**Tuning the volume per atom of Te (P3_221) by strain along [11-20] under uniaxial stress**

At which strain along [11-20] under uniaxial stress does the volume per atom of Te (P3_221) come to 32.02 Å³, to within 0.02 Å³? This question is addressed through PBE+D3(BJ) calculations carried out in VASP 6.6.1. The runs are restricted to -0.8, 0, +0.8 and +1.6 %, and no other settings are available.

The initial run was made at +1.6 % and produced 32.27 Å³. The value obtained so far is too high. Since stretching a crystal usually gives it more volume, the next run was made at +0.8 %, which gives 32.15 Å³. A straight line through the last two runs reaches the target at about -0.07 %. The nearest available setting is 0 %, which gave 32.03 Å³. The tolerance is met, and the search is accordingly closed.